Screening crystals of three elements for a target minimum direct gap

We search 10 crystals of three elements for a minimum direct gap of 0.994 eV, allowing a deviation of 0.080 eV. The calculations, one candidate at a time, use r2SCAN+rVV10 in the unnamed code. Earlier calculations already give the volume per atom for each candidate, as listed in the following table.

```
candidate,structure,volume per atom (Å³)
ZrPtSe4,P2/m,23.50
Sc4GaN5,C2/m,10.95
ZrTi3O8,Cmmm,10.93
SrMoO4,I4_1/a,14.37
Hf2TiSe6,P-3m1,24.21
Bi2Te2Se,R-3m,32.96
NaCuSe,P4/nmm,18.35
In2SeS,P-3m1,27.95
MgZnO2,Pmc2_1,11.71
SiPbO3,Cmcm,11.02
```

The choice of candidates is guided by earlier results for crystals of three elements, in which a larger volume per atom mostly comes with a smaller minimum direct gap.

We start with SiPbO3, whose minimum direct gap comes out as 1.463 eV. Because the value is above the target, we look for a larger volume per atom and take SrMoO4 (14.37 Å³). Its result is 4.140 eV. Contrary to the rule of thumb, SrMoO4 takes us further from the target. Clearly the volume per atom does not decide everything, and the search goes on. Because the value is above the target, we look for a larger volume per atom and take Bi2Te2Se (32.96 Å³). Its result is 0.511 eV. A straight line through the last two results puts the target at a volume per atom of about 30.49 Å³. Of the candidates left, In2SeS is closest, at 27.95 Å³. It gives 1.030 eV. This is the crystal we wanted, found after four runs.